Which of 11 crystals of space group P-4m2 that contain tellurium has a band gap of 0.8 eV, to within 0.1 eV? I answer it with WC in FLEUR MaX-R8.1, one candidate after another. The structures come from an earlier relaxation with PBEsol, not with the method used here. The mean atomic mass is known for all candidates, as listed below.

```
candidate   mean atomic mass (u)
HgCdTe2                      142
ZnBeTe2                       82
Hg2TeSe                      152
NaAgHgTe2                    117
ZnCdTe2                      108
Cd2TeS                        96
Pb2TeSe                      155
MgZnTe2                       86
ZnPbTe2                      132
CdHg3Te4                     153
MgZnCd2Te4                   103
```

I let earlier results for crystals of space group P-4m2 that contain tellurium guide the choice. In those, the band gap is mostly smaller where the mean atomic mass is higher. First comes Hg2TeSe. Its band gap is 0.0 eV. Too low, so I move to a lower mean atomic mass. ZnCdTe2 has 108 u and comes out at 0.8 eV. This meets the target 0.8 eV within the tolerance, and the search ends with this crystal.